### Finding the biaxial strain in the (110) plane that gives GeO2 (Fd-3m) the wanted strain normal to the plane

I want to find the biaxial strain in the (110) plane at which GeO2 (Fd-3m) has a strain normal to the plane of 0.97 %, to within 0.20 %. The runs use AM05 in SIESTA 5.4.2. The setup allows runs at -2, -1, +1 and +2 %, with no settings in between or beyond these.

At +1 % the result is -1.02 %. So far the result is too low. It is known that a crystal that is stretched in a plane usually gets thinner across it. That points to -2 % as the next setting, and it gives 2.13 %. A linear estimate from the last two points puts the target near -0.9 %. I run at -1 %, the closest setting, and get 1.05 %. This meets the target of 0.97 % within the tolerance, which ends the search.